For Si3Sn (P3m1), we search for the biaxial strain in the (0001) plane that yields a mean nearest-neighbour distance of 2.402 Å within 0.001 Å, running PET-OMAD-S calculations in UPET 0.3.1. Runs are available at -1.6, -0.8, 0, +0.8 and +1.6 % and at no other settings.

We begin at +0.8 % and obtain 2.425 Å.

The current result is too high, and stretching a crystal usually moves its atoms apart. The next run therefore uses -0.8 % and yields 2.410 Å.

The linear estimate from the last two runs points to about -1.65 %. We run the nearest available setting, -1.6 %, and obtain 2.402 Å.

The value now falls within the tolerance, which ends the search after three runs.